Among 12 crystals that contain sulfur, we want one with an effective hole mass of 1.105 mₑ, give or take 0.030 mₑ. The calculations use r2SCAN in VASP and treat one candidate per run. The table below lists the band gap of every candidate, as known from earlier calculations.

| candidate | structure | band gap (eV) |
|---|---|---|
| Cd6SeS5 | P3m1 | 1.3 |
| HfTiS4 | Pc | 0.6 |
| Zn5Te2Se2S | Imm2 | 1.6 |
| Li4Nb4SO7 | Cm | 1.6 |
| GaAgHg2S4 | Pmn2_1 | 0.6 |
| MgAg2HgAs2S6 | P1 | 1.8 |
| Si2Sn2SO7 | Cm | 1.5 |
| Cu2ZnSnS4 | I-4 | 0.5 |
| GaAuS2 | I-42d | 0.3 |
| AgHgAsS3 | Cc | 1.5 |
| ZnCd3SeS3 | Pm | 1.6 |
| KTl2Bi3S6 | C2/m | 1.1 |

In earlier results for crystals that contain sulfur, the effective hole mass has mostly been larger where the band gap is larger, so the band gap serves as a guide for picking candidates.

First up is HfTiS4, with a result of 0.415 mₑ. The result is below the target. We move to a crystal with a larger band gap, Zn5Te2Se2S at 1.6 eV, and obtain 0.277 mₑ. The result for Zn5Te2Se2S does not follow the rule of thumb and moves away from the target. We keep in mind that the band gap is not the only factor and go on. Since the value is too low, we pick MgAg2HgAs2S6, whose band gap is larger at 1.8 eV. The calculation gives 1.135 mₑ. Its result is within the tolerance, so the search stops here with this crystal as the answer.